### Finding a target electron affinity among sheets that contain selenium

The question is which of 11 sheets that contain selenium has an electron affinity of 5.4 eV, within 0.1 eV. We calculate the electron affinity one candidate at a time with r2SCAN in GPAW. All structures used here come from an earlier relaxation with PBE+D3(BJ). From earlier calculations, the candidates have the following values of band gap:

```
candidate,form,band gap (eV)
MoSe2,"turned 180°, Se over Se",1.542
PtSe2,single layer,1.548
Sb2Te2Se,3 layers,0.360
GaSe,"parallel, Se over Ga",1.995
Hf2TiSe6,2 layers,0.236
HfSnSe4,single layer,0.902
HfSn3Se8,single layer,0.327
MoSeS,2 layers,0.947
WSe2,2 layers,1.429
GeSnSe4,2 layers,0.363
ZrSe2,4 layers,0.524
```

For sheets that contain selenium, earlier results point to a trend: as the band gap goes up, the electron affinity mostly goes down. So a larger band gap suggests a smaller electron affinity, and we pick accordingly.

The first candidate is MoSe2, and its electron affinity comes out at 4.0 eV. Too low. Next is ZrSe2, whose band gap is smaller at 0.524 eV, and it gives 5.3 eV. So this is the one, and the search ends here.